We want to find, among 10 crystals of space group R32, one with an elastic constant C12 of 137.8 GPa, give or take 6.0 GPa. Candidates are calculated one after another with PET-OMAD-S in UPET.

Earlier calculations give the following volumes per atom for the candidates.

```
candidate,volume per atom (Å³)
VW2N3,9.6
TaV2N3,9.2
Ta3Nb3Ge2,16.7
GaInS3,20.0
Au5Sb,18.1
TaNb2N3,10.7
Al2W3Mo3,15.0
Ta3Nb3Al2,17.1
AlInS3,19.5
Ru11Mo,13.5
```

In earlier work on crystals of space group R32, the elastic constant C12 has generally been lower where the volume per atom is larger, so we pick candidates with that in mind.

For VW2N3, the first candidate, the calculated elastic constant C12 is 213.5 GPa. This is above the target, so we move to a crystal with a larger volume per atom, namely Ta3Nb3Ge2 (16.7 Å³), which gives 119.1 GPa. The linear estimate from the last two results is a volume per atom of about 15.3 Å³. The closest remaining candidate is Al2W3Mo3, at 15.0 Å³, which gives 144.2 GPa. The results gathered so far, together with the search rule, narrow the volume per atom of the wanted crystal to between 15.0 Å³ and 16.7 Å³. As there are no untried candidates in that range, the search ends here. The closest we got was Al2W3Mo3's value of 144.2 GPa.